## Finding the pressure that gives Lu2YScO6 (R32) a wanted minimum direct gap

Here we search for the pressure that gives Lu2YScO6 (R32) a minimum direct gap of 3.339 eV, within 0.007 eV, using r2SCAN in GPAW 26.7.0. The crystal structures were relaxed beforehand with another method, PBEsol. Keep in mind that runs can be done at 0, 3, 6 and 12 GPa and nowhere in between.

We start at 0 GPa and get 3.484 eV.

The first result, taken at an end of the range, was too high. That leaves settings on one side only, so we go on with 6 GPa, which yields 3.414 eV.

A linear estimate from the last two runs points to about 12.4 GPa, so we run at 12 GPa, the closest setting, and get 3.338 eV.

This is within the tolerance, so the search stops here.

The runs described above appear below in the same order as they were made.

```
pressure (GPa)  minimum direct gap (eV)
0                                 3.484
6                                 3.414
12                                3.338
```